The task is to find one of 12 films with (0001) faces that contain oxygen whose ionisation energy is 3.82 eV, within 0.10 eV. The ionisation energy is obtained from calculations with LDA in CP2K, made for a single candidate at a time. Earlier calculations provide the mean nearest-neighbour distance for every candidate, as collected below.

| candidate | crystal structure | film | mean nearest-neighbour distance (Å) |
|---|---|---|---|
| La2O3(0001) | P-3m1 | 18.1 Å | 2.41 |
| Al2O3(0001) | – | 13 Å, Al at the surface | 1.81 |
| Al5GaO9(0001) | – | 13 Å, Ga at the surface | 1.83 |
| Cu3AgO2(0001) | – | 12 Å, O at the surface | 1.87 |
| Cu6Ag2SO3(0001) | – | 12 Å, S at the surface | 1.91 |
| AlCoO3(0001) | R-3 | 8.6 Å | 1.80 |
| Cu6Ag2SeO3(0001) | – | 12 Å, Se at the surface | 1.92 |
| MgSnO3(0001) | R-3 | 9.4 Å | 1.98 |
| Y2O3(0001) | R-3c | 10.0 Å | 2.14 |
| Al5InO9(0001) | – | 13 Å, In at the surface | 1.84 |
| Ga2O3(0001) | R-3c | 4.5 Å | 1.82 |
| ScAl5O9(0001) | – | 13 Å, Sc at the surface | 1.84 |

Earlier results for films with (0001) faces that contain oxygen show that those with a larger mean nearest-neighbour distance mostly have a lower ionisation energy. This guides the choice among the candidates.

For the first candidate, Ga2O3(0001), the ionisation energy is found to be 6.53 eV.

The value is above the target, and the next candidate is therefore Y2O3(0001), whose mean nearest-neighbour distance of 2.14 Å is larger. Its result is 3.78 eV.

This meets the target 3.82 eV within the tolerance, and the search among the crystals concludes after two runs.